# Screening crystals of three elements by mean nearest-neighbour distance

The goal here is to find, among 13 crystals of three elements, one with a mean nearest-neighbour distance of 2.38 Å, within 0.03 Å. Candidates were calculated one after another with PBEsol in VASP 6.6.1. We already know the mean atomic mass for all candidates, as shown below.

| candidate | structure | mean atomic mass (u) |
|---|---|---|
| TaVS5 | Amm2 | 56 |
| MgSnN2 | Pna2_1 | 43 |
| FePdB2 | Pmc2_1 | 46 |
| Nb2AsP3 | Cm | 59 |
| Li2AgSn2 | I4_1/amd | 72 |
| SrSnP | P4/nmm | 79 |
| Cs2Pd3S4 | Fmmm | 79 |
| Ta6GaPt | Pm-3 | 169 |
| TiCoGe | P31m | 60 |
| Nb6AlPt | P-4m2 | 97 |
| ReTcB4 | C2/m | 54 |
| Al2Ni7Sn2 | P-6m2 | 64 |
| Ba3BiN | Pm-3m | 127 |

Within crystals of three elements, the mean atomic mass and the mean nearest-neighbour distance have mostly risen together in earlier results: a higher mean atomic mass, a larger mean nearest-neighbour distance. That helps decide where to look. First in line is FePdB2. Its mean nearest-neighbour distance is 1.97 Å. Since the value is too low, the next candidate should have a higher mean atomic mass. That is Nb6AlPt, at 97 u, and it yields 2.62 Å. Since the value is too high, the next candidate should have a lower mean atomic mass. That is Li2AgSn2, at 72 u, and it yields 2.73 Å. Contrary to the rule of thumb, Li2AgSn2 took the value further from the target. The mean atomic mass is evidently not the only factor, so the search carries on. Since the value is too high, the next candidate should have a lower mean atomic mass. That is ReTcB4, at 54 u, and it yields 1.95 Å. The last two results, joined by a straight line, suggest a mean atomic mass of about 64 u. The nearest candidate still available is Al2Ni7Sn2 at 64 u. It gives 2.39 Å. The search is finished: this is the crystal that was sought, found after five runs.